The question here is which of 9 crystals that contain oxygen has an elastic constant C44 of 120 GPa, to within 4 GPa. We calculate the elastic constant C44 for one candidate at a time with PET-OMAD-S in UPET 0.3.1. Earlier calculations give the following volumes per atom for the candidates.

| candidate | volume per atom (Å³) |
|---|---|
| ZrCdO3 (R-3) | 13.13 |
| NaScO2 (R-3m) | 11.61 |
| MgCdO2 (I-42d) | 13.88 |
| MoTeO6 (P4/mmm) | 14.29 |
| BeSO4 (I-4) | 11.94 |
| SnSO (P2_13) | 15.58 |
| Mg3ZnO4 (Pm-3m) | 9.47 |
| Rb3VO8 (I-42m) | 15.72 |
| CaTiO3 (R-3) | 11.91 |

In earlier work on crystals that contain oxygen, the elastic constant C44 has generally been lower where the volume per atom is larger, so we pick candidates with that in mind.

For Rb3VO8, the first candidate, the calculated elastic constant C44 is 12 GPa. This is below the target, so we move to a crystal with a smaller volume per atom, namely Mg3ZnO4 (9.47 Å³), which gives 135 GPa. This is above the target, so we move to a crystal with a larger volume per atom, namely NaScO2 (11.61 Å³), which gives 48 GPa. The search has ended without a match. Going by the results so far and the rule that guided the search, the crystal we are after should have a volume per atom between 9.47 Å³ and 11.61 Å³, but none of the untried candidates falls in that range. The nearest result was for Mg3ZnO4, at 135 GPa.